The question was at which pressure CdSe (wurtzite) would have a volume per atom of 27.51 Å³, to within 0.04 Å³. Calculations with PBEsol in VASP 6.6.1 were used to answer it. For this question, the available settings were 0, 0.5, 1 and 1.5 GPa, and each run used one of these values.

A first run was made at 0.5 GPa. It gave 27.99 Å³. At this point the value was too high. From physics, pressure lowers the volume per atom. Following this, 1 GPa was run next and gave 27.74 Å³.

A linear estimate based on the last two runs gave about 1.46 GPa. The run at the nearest available setting, 1.5 GPa, gave 27.50 Å³. This met the target of 27.51 Å³ within the tolerance, so the search was complete.